The search concerns 16 films that contain gallium. The aim is to find one with an electron affinity of 4.93 eV ± 0.04 eV, calculating the candidates one at a time with r2SCAN+rVV10 in VASP 6.6.1. Prior to the calculations, each structure was relaxed using PBEsol. Earlier calculations provide the following band gap for the candidates.

| candidate | crystal structure | film | band gap (eV) |
|---|---|---|---|
| Ga4SbAsN2(11-20) | – | 7 Å, Sb at the surface | 0.8 |
| Al3Ga2AsP4(11-20) | R3m | 7.8 Å | 1.5 |
| GaAgSeS(010) | Cc | 4.1 Å | 2.7 |
| Ga2In2SbAsP2(11-20) | – | 8 Å, Sb at the surface | 1.5 |
| GaInAsP(11-20) | – | 8 Å, As at the surface | 1.7 |
| GaInSb2(11-20) | P3m1 | 8.9 Å | 1.1 |
| AlGa4As4P(100) | I-4m2 | 8.0 Å | 1.3 |
| LiGaS2(11-20) | – | 8 Å, S at the surface | 2.6 |
| GaBiO3(11-20) | R3c | 11.0 Å | 2.7 |
| GaInSbP(11-20) | P3m1 | 8.4 Å | 1.1 |
| GaInN2(11-20) | P3m1 | 10.1 Å | 1.0 |
| AlGaInN3(010) | Cm | 14.7 Å | 1.6 |
| GaCuSeS(11-20) | P3m1 | 7.7 Å | 1.0 |
| AlGaInP3(010) | Imm2 | 5.9 Å | 0.6 |
| Li2AlGaO4(010) | C2/m | 5.7 Å | 3.6 |
| Ga2AsN(11-20) | – | 7 Å, As at the surface | 0.8 |

In earlier results for films that contain gallium, the band gap and the electron affinity mostly move in opposite directions: a larger band gap comes with a smaller electron affinity. The search uses this.

The search starts with Li2AlGaO4(010), which gives 2.83 eV.

Since the value is too low, the search moves to a smaller band gap. AlGaInP3(010), with 0.6 eV, gives 4.95 eV.

The target is reached with AlGaInP3(010), at 4.95 eV, after two runs.